**Target band gap among crystals of space group Pmma**

Which of 9 crystals of space group Pmma has a band gap of 1.228 eV, within 0.200 eV? The band gap is calculated with PBE in CP2K, one candidate at a time. The geometries used here had been relaxed with r2SCAN. For every candidate, the mean atomic mass is known in advance, as listed here.

| candidate | mean atomic mass (u) |
|---|---|
| LaHfNO2 | 72.7 |
| ZrTiO4 | 33.8 |
| LaTiNO2 | 46.6 |
| LaZrNO2 | 55.2 |
| ZrNbN2 | 53.0 |
| NbRh | 97.9 |
| ZrSiO4 | 30.6 |
| HfSiO4 | 45.1 |
| ZrHfN2 | 74.4 |

As a guide, earlier data on crystals of space group Pmma show that the band gap is mostly smaller for those whose mean atomic mass is higher. For NbRh, the first candidate, the band gap comes out as 0.000 eV. Since the value falls short of the target, a crystal with a lower mean atomic mass is chosen next. This is ZrHfN2, at 74.4 u, which gives 0.000 eV. The value lies below the target, so LaZrNO2, whose mean atomic mass is lower at 55.2 u, is calculated next. It gives 1.238 eV. The search ends here, since this crystal meets the target within the tolerance.